# Density of states near the Fermi level of Cr2As (P4/nmm) as a function of biaxial strain in the (001) plane

This search varies the biaxial strain in the (001) plane for Cr2As (P4/nmm). The target is a density of states near the Fermi level of 1.09 states/eV per atom, give or take 0.01 states/eV per atom. The calculations use LDA in Quantum ESPRESSO. Calculations can be done for -2, -1, 0, +1 and +2 % and for no other setting.

The search begins with a run at 0 %, which gives 1.02 states/eV per atom. The value is below the target. The direction is not yet known, so a second run follows at −1 %. It gives 0.98 states/eV per atom. By a linear estimate, the target lies at about +1.8 %. The next run is at +2 %, the nearest available setting. It yields 1.09 states/eV per atom. This is within the tolerance of the target, 1.09 states/eV per atom. The search ends here, after three runs.